### Tuning the mean nearest-neighbour distance of ZnTe (wurtzite) by share of Zn replaced by Cd

This exercise finds the share of Zn replaced by Cd giving ZnTe (wurtzite) a mean nearest-neighbour distance of 2.6405 Å, within 0.0050 Å. All runs are PBEsol calculations in the unnamed code. The calculations can be set up for the following settings and no others: 0, 16.7, 66.7, 83.3 and 100 %.

Starting at 83.3 % gives 2.7339 Å. The result exceeds the target. A second run at 16.7 % is needed to see the trend, and it yields 2.6386 Å.

This meets the target of 2.6405 Å within the tolerance, and the search stops. Interpolated between the runs, 2.6405 Å corresponds to about 18.0 %.